Which value of the biaxial strain in the (0001) plane brings AlN (wurtzite) to the wanted density

To see where the density of AlN (wurtzite) comes to 3.347 g/cm³ within 0.005 g/cm³, I varied the biaxial strain in the (0001) plane and calculated each case with LDA in GPAW. Of all the settings, only -2.25, -1.5, -0.75 and 0 % are open to me for runs.

My first run, at 0 %, gave 3.314 g/cm³. The last result was too low, and since stretching a crystal usually lowers its density, −0.75 % was the sensible next setting. That run gave 3.349 g/cm³. Close enough to the target, so I stopped here. From an interpolation between the runs, I'd put the point of exactly 3.347 g/cm³ at roughly −0.707 %.